# Search among crystals that contain iodine for a given band gap

This entry records a search among 10 crystals that contain iodine for one with a band gap of 2.0 eV, to within 0.1 eV. Candidates are calculated one after another using r2SCAN0 in VASP 6.6.1. Prior to these calculations, all structures had been relaxed using PBEsol. The mean atomic mass of each candidate, known beforehand, is given in the table below.

| candidate | structure | mean atomic mass (u) |
|---|---|---|
| CuI | wurtzite | 95.22 |
| AgAuHg2Te2I2 | Pmc2_1 | 151.88 |
| AuHgTeI | Pmma | 163.01 |
| Cs2SnI6 | Fm-3m | 127.33 |
| Mg2AsI | P3m1 | 62.61 |
| TaCu3As2I2 | Cmm2 | 96.90 |
| AgAu3Hg4Te4I4 | Pm | 157.45 |
| AgHgTeI | Pmma | 140.74 |
| KNaI2 | R-3m | 78.97 |
| Ag3AuHg4Te4I4 | Pm | 146.31 |

Previous results for crystals that contain iodine point to an opposing tendency, namely that a higher mean atomic mass mostly accompanies a smaller band gap. This informs the choice. For AgAuHg2Te2I2, the first candidate, the calculation gave 2.2 eV. As the value is too high, the search moved to a higher mean atomic mass, choosing AgAu3Hg4Te4I4 (157.45 u). The calculation gave 2.0 eV. The result matches the target of 2.0 eV, so this is the crystal that was looked for. The search took two runs.